For AlInS3 (R3c), the shear strain between [11-20] and [0001] is sought at which the mean nearest-neighbour distance equals 2.436 Å within a tolerance of 0.001 Å. The mean nearest-neighbour distance is calculated with PBE using Quantum ESPRESSO 7.5. Calculations are available only at 0, +1.5, +3 and +4.5 %.

At 0 %, the starting point, the calculation gives 2.445 Å.

A value that is too high at the very edge of the range leaves only one direction open. Accordingly, +1.5 % is tried next, with a result of 2.442 Å.

A straight line through the last two runs reaches the target at about +4.5 %. The nearest available setting lies at +4.5 %, where the result is 2.436 Å.

This lies within the tolerance, and no further runs are required.